A target minimum direct gap among crystals that contain nitrogen

Target: a minimum direct gap of 1.074 eV, within 0.100 eV. Candidates: 10 crystals that contain nitrogen. Each is calculated in turn with BEEF-vdW, using VASP. Each candidate's mean nearest-neighbour distance, as found in earlier calculations, is given in the table.

```
candidate         mean nearest-neighbour distance (Å)
Hf2GeN4 (I-42d)                                 1.932
MgSn3C4N8 (R-3m)                                1.544
Sc2TaN3O (Immm)                                 1.955
Si3N4 (P6_3/m)                                  1.741
Ge2N2O (Cmc2_1)                                 1.809
Mg2ZnC3N6 (C2/m)                                1.479
Lu2TaN3O (Immm)                                 2.055
Al4CN2O (I-42m)                                 1.921
Al3InN4 (Amm2)                                  1.935
SrZrN2 (R-3m)                                   2.382
```

Earlier results for crystals that contain nitrogen show that those with a larger mean nearest-neighbour distance mostly have a smaller minimum direct gap. This guides the choice.

1. Starting with Sc2TaN3O, the calculation gives 0.287 eV.
2. To raise the result, the next crystal has a smaller mean nearest-neighbour distance: Ge2N2O, 1.809 Å, giving 2.757 eV.
3. The last two results give a linear estimate of about 1.908 Å for the mean nearest-neighbour distance. Among the rest, Al4CN2O (1.921 Å) is nearest. It gives 2.707 eV.
4. The value exceeds the target, so the choice moves to a larger mean nearest-neighbour distance. Al3InN4 (1.935 Å) gives 1.910 eV.

All four runs are done, and none gives the wanted crystal. By the search rule and the results, its mean nearest-neighbour distance should be between 1.935 Å and 1.955 Å, but no untried candidate falls there. The closest result was 0.287 eV, for Sc2TaN3O.